For Ir (fcc), we look for the pressure that brings the lattice parameter a to 3.8222 Å, allowing a tolerance of 0.0010 Å. Each run is a PBEsol calculation in Quantum ESPRESSO 7.5. The settings open to us are limited to 0, 2.5, 5 and 7.5 GPa, so only these can be considered.

Our starting point is 0 GPa. There the result is 3.8302 Å. The result is too high. Physics helps with the next choice here: pressure usually shortens the lattice parameters. Following this, we move to 5 GPa, which gives 3.8143 Å.

If we draw a straight line through the last two results, it meets the target near 2.5 GPa. We therefore run at 2.5 GPa, the closest available setting, and obtain 3.8221 Å. Since this falls within the tolerance, the search ends after three runs.